A target band gap among crystals that contain caesium

Among 10 crystals that contain caesium, we seek one with a band gap of 1.1 eV, allowing a deviation of 0.2 eV. Each candidate is calculated separately with PBE+D3(BJ), using CP2K. Structural relaxation was done in a separate, earlier step with PBEsol, and the values here were computed on the resulting structures. The following table lists the candidates together with their mean atomic masses, which were available beforehand.

| candidate | mean atomic mass (u) |
|---|---|
| CsSeCN (Pnma) | 59.47 |
| Cs4Si2AsP3 (Cm) | 75.57 |
| Cs2AuSbBr6 (P4/mmm) | 106.40 |
| CsCNO (Pnma) | 43.73 |
| CsLaS2 (R-3m) | 83.98 |
| Cs2PbCl6 (Fm-3m) | 76.19 |
| Cs2GeCS (P-6m2) | 76.50 |
| Cs2Ge2I3Br3 (Cm) | 103.15 |
| Cs4Si2As3P (Cm) | 84.35 |
| Cs4MgAs2Cl12 (R-3m) | 59.54 |

In earlier results for crystals that contain caesium, a smaller band gap mostly appears together with a higher mean atomic mass, and the search used this relation to decide which candidates to calculate.

The search starts with Cs2PbCl6, whose band gap comes out at 1.5 eV. Since the value lies above the target, the search moves to a higher mean atomic mass and takes CsLaS2 (83.98 u), which yields 2.4 eV. With CsLaS2, the result moved the wrong way despite the rule of thumb, so other factors besides the mean atomic mass play a part. The search is continued. Being above the target, this calls for a higher mean atomic mass. The next candidate is therefore Cs2Ge2I3Br3, whose mean atomic mass of 103.15 u leads to 0.5 eV. Being below the target, this calls for a lower mean atomic mass. The next candidate is therefore Cs4Si2As3P, whose mean atomic mass of 84.35 u leads to 1.1 eV. That result matches the target of 1.1 eV, so this crystal is the one that was sought.